Finding, among gallium-doped crystals, a crystal that meets a required substitution energy

Among 10 gallium-doped crystals, we look for one whose substitution energy comes to −0.73 eV within 0.05 eV, calculating the substitution energy with PBEsol in the unnamed plane-wave code for one candidate after another.

Previous calculations have already established the change in volume per atom of the candidates, and these values are listed here.

| candidate | crystal structure | defect | change in volume (%) |
|---|---|---|---|
| MgCoGeO4 | Imma | Ga-doped, cell of 28 atoms | −0.292 |
| ZrHfTi2Si4 | P-1 | Ga-doped, cell of 32 atoms | 0.532 |
| NbInO4 | P2/c | Ga-doped, cell of 24 atoms | −3.073 |
| Al8SbAs7 | C2 | Ga-doped, cell of 32 atoms | −0.067 |
| Ni3IrSi4 | Pm | Ga-doped, cell of 32 atoms | 0.539 |
| HgZnTe2 | R3m | Ga-doped, cell of 28 atoms | 1.334 |
| CoNiSi4 | P4/nmm | Ga-doped, cell of 48 atoms | 0.465 |
| YMgAg | P-62m | Ga-doped, cell of 27 atoms | −0.319 |
| La2MgZn3Al4 | P-4m2 | Ga-doped, cell of 30 atoms | −0.104 |
| Mg3ZnO4 | Pm-3m | Ga-doped, cell of 32 atoms | 2.058 |

Previous calculations on gallium-doped crystals indicate that the substitution energy is mostly higher where the change in volume per atom is larger. This relation, limited to gallium-doped crystals, is used to choose the next candidate.

We begin with Ga-doped La2MgZn3Al4, for which the calculation gives −0.11 eV. Being too high, this points towards a smaller change in volume per atom. The candidate Ga-doped YMgAg, with a change in volume per atom of −0.319 %, gives −0.73 eV. This meets the target −0.73 eV within the tolerance, and the search among the crystals concludes after two runs.